**Searching crystals of space group Cm for a given band gap**

Which of 11 crystals of space group Cm has a band gap of 3.240 eV? A deviation of up to 0.200 eV is accepted. The band gap is computed with PBE in Quantum ESPRESSO, for one crystal after another. The search uses the known mean atomic mass of each candidate, given below.

\begin{tabular}{lr}
\hline
candidate & mean atomic mass (u) \\
\hline
ZnAlGa3CdO8 & 39 \\
Ga6AsP5 & 54 \\
AlInTl4Sb6 & 141 \\
GaIn5Sb2As3P & 95 \\
HfZn2SnO6 & 52 \\
ZnBe5O6 & 17 \\
Al3InAs3N & 54 \\
GaAl3N4 & 26 \\
ZrHf6TiN8 & 83 \\
AlB3N4 & 14 \\
AlNiCu & 50 \\
\hline
\end{tabular}

In earlier results for crystals of space group Cm, the mean atomic mass and the band gap mostly move in opposite directions. Candidates with a higher mean atomic mass are therefore expected to have a smaller band gap. This guides the choice.

1. The search begins with Ga6AsP5, which gives a band gap of 0.675 eV.
2. Since the value is too low, the next crystal needs a lower mean atomic mass. AlB3N4 has a mean atomic mass of 14 u. Its calculated value is 4.574 eV.
3. Fitting a straight line to the last two results gives a mean atomic mass of about 28 u. Of the candidates left, GaAl3N4 is closest, with 26 u. It yields 3.370 eV.

The target of 3.240 eV is met by this crystal. The search stops after three runs.